The aim is to find, among 10 crystals of the NiAs type, one whose elastic constant C13 comes to 121.7 GPa, within 3.0 GPa. I ran MACE-MPA-0 in MACE for one candidate at a time. Earlier calculations give the mean nearest-neighbour distance for all candidates. I list them below.

| candidate | mean nearest-neighbour distance (Å) |
|---|---|
| NiSb | 2.61 |
| NbPt | 2.69 |
| SmY | 3.57 |
| NiPd | 2.63 |
| NbCu | 2.50 |
| TaN | 2.23 |
| NiS | 2.38 |
| TiCu | 2.49 |
| ZrN | 2.31 |
| AlSb | 2.87 |

The choice of candidates follows earlier results for crystals of the NiAs type: there, those whose mean nearest-neighbour distance is larger mostly have an elastic constant C13 that is lower.

1. The search began with TaN, which gave an elastic constant C13 of 182.7 GPa.
2. The result was above the target, so the next run was NbPt, with its larger mean nearest-neighbour distance of 2.69 Å. It gave 106.4 GPa.
3. The last two results place the target at a mean nearest-neighbour distance of about 2.60 Å on a straight line. Nearest among the remaining crystals is NiSb (2.61 Å), which gave 62.7 GPa.
4. Against the rule of thumb, NiSb took the value further from the target. The mean nearest-neighbour distance evidently does not decide everything, but I continued the search. To bring the value up, I turned to a crystal with a smaller mean nearest-neighbour distance. That was ZrN, at 2.31 Å, which gave 121.4 GPa.

That is the crystal I was looking for: ZrN, with 121.4 GPa, found in four runs.